# Finding the thickness of a film with (11-20) faces that gives InCuPI (R3m) a chosen ionisation energy

Here we look for the thickness of a film with (11-20) faces at which the ionisation energy of InCuPI (R3m) equals 4.697 eV, within 0.004 eV, based on PBEsol calculations in GPAW 26.7.0. The crystal structures were relaxed with LDA before these calculations. Runs are available only at the following settings: 6.2, 10.3, 14.5 and 18.6 Å.

The first calculation is done at 18.6 Å and comes out at 4.688 eV.

Since the first value, taken at one end of the available settings, was too low, the remaining candidates all lie on a single side. Next comes 14.5 Å, and it gives 4.699 eV. That falls within the tolerance, which completes the search in two runs.